The question addressed is at which share of Te replaced by Se the density of Bi2Te3 (R3m) reaches 7.434 g/cm³, within 0.007 g/cm³. This is answered by optB86b-vdW calculations in VASP. Runs are possible at 0, 33.3, 66.7, 83.3 and 100 % and at no other settings.

A first run was made at 0 %, giving 7.571 g/cm³.

As the value from the first run, made at the edge of the available settings, was too high, only settings on one side are left to be considered. The run with 33.3 % gives 7.513 g/cm³.

A straight line through the last two runs reaches the target at about 79 %. The nearest available setting, 83.3 %, was run next and gave 7.457 g/cm³.

The next run was made further along, at 100 %, because the last step had not gone far enough. It gave 7.438 g/cm³.

As the target is reached within the tolerance, the search is stopped. Four runs were made in all.